At what pressure is the volume per atom of Au (fcc) equal to 16.848 Å³, within 0.030 Å³? We answer with PBEsol runs in VASP 6.6.1. Only the settings 0, 1.5, 3, 4.5 and 6 GPa can be used for runs.

At 0 GPa, the first run gives 17.003 Å³. The value is too high. We know that pressure lowers the volume per atom, so 1.5 GPa is the setting to try, and it yields 16.862 Å³. This meets the target: at 1.5 GPa the value is 16.862 Å³, after two runs.